# Finding the thickness of a film with (001) faces that gives CaSe (rock salt) a chosen minimum direct gap

The aim is to find the thickness of a film with (001) faces at which CaSe (rock salt) has a minimum direct gap of 2.945 eV, to within 0.020 eV. Each trial setting is calculated with r2SCAN using VASP. Runs are available at 5.9, 8.8, 11.8 and 14.7 Å and at no other settings.

A first calculation at 8.8 Å returns 2.737 eV. Since the result is below the target and one run gives no direction, we add a run at 5.9 Å, which yields 2.940 eV. This is within the tolerance, so the search is complete.